Candidates among crystals of space group P3m1 for a required maximum zone-centre phonon frequency without LO shift

Calculations with PBEsol in VASP 6.6.1 were performed for one candidate at a time, in order to identify among 12 crystals of space group P3m1 one whose maximum zone-centre phonon frequency without LO shift is 608.11 cm⁻¹, within 20.00 cm⁻¹. Earlier calculations have provided the mean nearest-neighbour distance for each candidate. These values are given below.

| candidate | mean nearest-neighbour distance (Å) |
|---|---|
| AuSnBi | 2.7938 |
| Zn5Hg3SeS7 | 2.3718 |
| MgCdHgSe3 | 2.6100 |
| Mg2Zn2Se3S | 2.4378 |
| TaWC | 2.1350 |
| CuAgRu | 2.6150 |
| Be2CdHgS4 | 2.2327 |
| Hf2Si3C5 | 1.9521 |
| Cu2AsBr | 2.3206 |
| Zn3Se2S | 2.3783 |
| LiSbSe2 | 2.6403 |
| HgCdSe2 | 2.6472 |

Among crystals of space group P3m1, a larger mean nearest-neighbour distance has been found in earlier results to go mostly with a lower maximum zone-centre phonon frequency without LO shift, and the choice of candidates was guided accordingly.

The first candidate is Zn3Se2S, whose maximum zone-centre phonon frequency without LO shift was calculated as 308.06 cm⁻¹.

Too low a result led to the choice of a crystal with a smaller mean nearest-neighbour distance, namely TaWC (2.1350 Å), which yielded 681.72 cm⁻¹.

According to a linear estimate, a mean nearest-neighbour distance of about 2.1829 Å is required. The nearest candidate left is Be2CdHgS4, at 2.2327 Å, which gave 613.11 cm⁻¹.

This crystal is thus the one that was looked for, and no further candidates were calculated.